The effective hole mass of Zr2HfSiO8 (I-4) is to reach 2.352 mₑ, within 0.004 mₑ, by a suitable choice of shear strain between [001] and [100]. Calculations with PBE in VASP 6.6.1 find it. Only the settings 0, +1.5, +3 and +4.5 % can be used for runs.

Run 1, at 0 %, gives 2.208 mₑ. The first run, at an end of the range, falls short, so the remaining candidates all lie on one side of it. The next, +3 %, yields 2.343 mₑ. Right direction, but not far enough. Going on to +4.5 % gives 2.353 mₑ. Close enough to 2.352 mₑ, within the tolerance. Done.